We ask what strain along [0001] under uniaxial stress brings the volume per atom of Ti3Al (P6_3/mmc) to 16.63 Å³, allowing a deviation of 0.01 Å³. The answer is sought through calculations with r2SCAN in GPAW. Only the settings -0.5, 0, +0.5 and +1 % are open to calculation, which means that the value in question has to be located within this fixed set.

The search opens with a run at 0 %, which gives 16.55 Å³. It is known that stretching a crystal usually gives it more volume. With the current value too low, this fixes the side on which the search must continue, and the run with +0.5 % returned 16.59 Å³. Taking the last two results as lying on a straight line gives an estimate of about +1.00 % for the target. The closest setting available is +1 %, where the calculation gives 16.63 Å³. The result falls within the tolerance of the target, and the search is complete after three runs.